SnO2 (rutile): the strain along [100] under uniaxial stress that gives a chosen transverse strain

This section asks which strain along [100] under uniaxial stress gives SnO2 (rutile) a transverse strain of 0.574 %, within 0.050 %, and answers it with r2SCAN calculations in VASP. Calculations can be done at -1.5, -0.75, +0.75 and +1.5 % and at no other setting.

The search begins at +0.75 %, with a result of -0.277 %. It is known that a crystal that is stretched in one direction usually shrinks across it. With the current value too low, the search continues at -1.5 %, which yields 0.547 %. With this value the target of 0.574 % is met, and no further run is needed.